For Ru (hcp), the strain along [0001] under uniaxial stress is sought that gives a volume per atom of 13.49 Å³, with a tolerance of 0.01 Å³. All runs use r2SCAN in the unnamed plane-wave code. No setting other than -2, -1, 0, +1 and +2 % can be used in the runs.

At −2 % the first result is 13.36 Å³.
At this stage the result is too low, and stretching a crystal usually gives it more volume. Setting −1 % is therefore run next. It gives 13.42 Å³.
A straight line through the last two runs reaches the target at about +0.2 %. The nearest available setting is 0 %, which gives 13.49 Å³.
This meets the target of 13.49 Å³ within the tolerance, and the search stops here.